Which of 8 crystals with the wurtzite structure has a minimum direct gap of 1.06 eV, to within 0.10 eV? To answer this, the minimum direct gap is calculated for individual candidates in turn, using WC in GPAW 26.7.0. The crystal structures used here had previously been relaxed with PBE.

Each candidate is listed below together with its known mean atomic mass.

| candidate | mean atomic mass (u) |
|---|---|
| CdTe | 120 |
| BN | 12 |
| ZnS | 49 |
| ZnSe | 72 |
| ZnO | 41 |
| GaN | 42 |
| SiC | 20 |
| AlN | 20 |

Previous results for crystals with the wurtzite structure suggest that a higher mean atomic mass is mostly accompanied by a smaller minimum direct gap. The next candidate is chosen on this basis.

The search begins with SiC. Its minimum direct gap is calculated as 3.85 eV.

The result lies above the target, so ZnS is taken next because of its higher mean atomic mass of 49 u. It gives 1.89 eV.

A straight line through the last two results puts the target at a mean atomic mass of about 61 u. Of the remaining candidates, ZnSe comes nearest (72 u), and it gives 1.04 eV.

This is the crystal in question, and no further candidates are examined.